For Ti4NbN5 (R-3m), we need the strain along [0001] under uniaxial stress at which its mean nearest-neighbour distance comes to 2.1088 Å within 0.0005 Å. We find it with PBEsol runs in the unnamed code. Runs can only be done at -1.6, -0.8, 0, +0.8 and +1.6 %.

First, at 0 %: 2.1100 Å. So far the result is too high. Given that stretching a crystal usually moves its atoms apart, -1.6 % is the natural next step, and it gives 2.1052 Å. The results at -1.6 % and 0 % enclose the target, so -0.8 % comes next and yields 2.1075 Å. Closest to 2.1088 Å is 0 %, with 2.1100 Å, but it still lies outside the tolerance, as does its neighbour in the pair -0.8 % and 0 %. The target lies between their results. Drawing a straight line between them, it would be met at about -0.38 %.